## Going through crystals of space group P-43m that contain carbon to hit a chosen shear modulus

Which of these 10 crystals of space group P-43m that contain carbon has a shear modulus of 300.7 GPa, within 5.0 GPa? We find out by calculating shear modulus for one candidate after another with PET-OMAD-S in UPET 0.3.1. Here is the mean nearest-neighbour distance of each candidate, from earlier calculations:

```
candidate   mean nearest-neighbour distance (Å)
Ge7C                                      2.214
Si3SnC4                                   1.939
Si3PbC4                                   1.957
ZrSn3C4                                   2.182
Si5C3                                     1.988
Si3GeC4                                   1.901
GeC7                                      1.643
Zr3SnC4                                   2.184
Li4AlGa3C4                                2.124
HfTi3C4                                   2.051
```

Here's a helpful pattern: among crystals of space group P-43m that contain carbon, the mean nearest-neighbour distance and the shear modulus tend to move in opposite directions. A larger mean nearest-neighbour distance mostly means a lower shear modulus.

We start with Si3SnC4, and its shear modulus comes out at 144.9 GPa. Since the result is below the target, we pick GeC7 with its smaller mean nearest-neighbour distance of 1.643 Å. That gives 300.3 GPa. That's within the tolerance of the target, so we have found our crystal.